### Determination of the strain along [110] under uniaxial stress that sets the density of TiNbAlO6 (P4_2nm)

Question: at which strain along [110] under uniaxial stress does the density of TiNbAlO6 (P4_2nm) reach 4.53 g/cm³, within 0.01 g/cm³? Calculations with MACE-MPA-0 in MACE are used to answer it. For this search, runs are limited to 0, +1, +2 and +3 %.

A first calculation at +3 % gives 4.46 g/cm³. With the result too low, the search turns to the side indicated by physics: stretching a crystal usually lowers its density. Accordingly, +2 % is run next and returns 4.50 g/cm³. A straight line through the two latest results gives about +1.2 %. The nearest setting that can be used is +1 %. It gives 4.53 g/cm³. This is within the tolerance of the target, and the search stops after three runs.